Which of 10 crystals that contain magnesium has an effective hole mass of 3.307 mₑ, within 0.060 mₑ? The effective hole mass is calculated with r2SCAN in the unnamed plane-wave code, one candidate at a time. Earlier calculations give the minimum direct gap for every candidate. The values are as follows.

```
candidate   structure  minimum direct gap (eV)
MgGaInS4          R3m                    1.342
MgWO4        I4_1/amd                    4.961
MgGeS3            R-3                    1.442
Mg2SiSnN4         I-4                    2.957
BaMgTi2O6         R3m                    3.020
MgZnCdTe3        P3m1                    1.550
Mg2AlAgTe4      I-42m                    2.307
MgCdHgSe3        P3m1                    0.657
MgCdSn2P4         I-4                    1.319
Mg2GaAuS4       I-42m                    2.004
```

Among crystals that contain magnesium, a larger minimum direct gap has mostly gone with a larger effective hole mass in earlier results. The choice of candidates follows this.

1. The search starts with Mg2GaAuS4, which gives 1.871 mₑ.
2. A value below the target calls for a larger minimum direct gap. The choice is Mg2SiSnN4, whose minimum direct gap is 2.957 eV, and its result is 1.098 mₑ.
3. Mg2SiSnN4 does not follow the expected trend, since its result lies further from the target. The minimum direct gap is not the only influence. The search is continued. To raise the value, a candidate with a larger minimum direct gap is taken: MgWO4, at 4.961 eV. The result is 3.302 mₑ.

This crystal fulfils the condition. The search ends after three runs.